The band gap across crystals that contain nitrogen and a match to the target

To find which of 15 crystals that contain nitrogen has a band gap within 0.07 eV of 0.44 eV, I calculated the candidates in turn with PW91, using GPAW.

These are the candidates, each with its known mean atomic mass:

```
candidate     structure  mean atomic mass (u)
LiZnN      half-Heusler                  28.8
TaN             WC type                  97.5
Ga6As5N            P31m                  67.2
ZrHfN2            P-6m2                  74.4
YScAlN3            P3m1                  33.8
Ga3As2N          Cmc2_1                  62.2
ZrCdN2             R-3m                  57.9
ScGaN2           P4/mmm                  35.7
InAlN2           P4/mmm                  42.5
YAl3Ga2N6          P3m1                  32.8
ScAlN2             R-3m                  25.0
ScAlInN3           P3m1                  38.1
In3As2N            Imm2                  84.7
WN2            P6_3/mmc                  70.6
In2AsN            P-4m2                  79.6
```

Earlier results for crystals that contain nitrogen show that those with a higher mean atomic mass mostly have a smaller band gap, so I used that to guide my choice. The first crystal I calculated was TaN, which gave 0.00 eV. Too low. Next I took In3As2N, whose mean atomic mass is lower (84.7 u), and got 0.00 eV. As the last result was too low, the search moved to a lower mean atomic mass and took ZrHfN2 (74.4 u), giving 0.00 eV. That was too low. I tried Ga3As2N next, with a mean atomic mass of 62.2 u, which is lower, and found 0.40 eV. So this one fits, and I did not need to look further.